# Finding the right biaxial strain in the (001) plane for the mean nearest-neighbour distance of K2PtCl6 (Fm-3m)

You wanted to know what biaxial strain in the (001) plane brings the mean nearest-neighbour distance of K2PtCl6 (Fm-3m) to 2.557 Å, give or take 0.001 Å. I ran r2SCAN calculations in GPAW to find out. We can run at -2.25, -1.5, -0.75 and 0 %, but not at anything in between or beyond those.

I started at 0 %, which gave 2.576 Å.

Because stretching a crystal usually moves its atoms apart, a value that is too high tells you which side of the range to search. I therefore went to -0.75 % and got 2.570 Å.

Fitting a straight line to the last two runs points to about -2.37 %. The run at -2.25 %, as close to that as the settings allow, gave 2.557 Å.

That falls within the tolerance, so no further runs were needed.

All the runs are set out below in chronological order.

| strain (%) | mean nearest-neighbour distance (Å) |
|---|---|
| 0 | 2.576 |
| -0.75 | 2.570 |
| -2.25 | 2.557 |